For BaGeP2O8 (C2/m), the question was at which strain along [100] under uniaxial stress its density would equal 4.089 g/cm³, within 0.004 g/cm³. It was answered with CHGNet 0.3.0 calculations run in the chgnet package. Runs were possible only at -3, -2, -1 and 0 %.

The search began at 0 %, which gave 4.059 g/cm³.

The value so far was too low. Since stretching a crystal usually lowers its density, the next run used -1 %, which gave 4.087 g/cm³. Since this lay within the tolerance, the search was complete.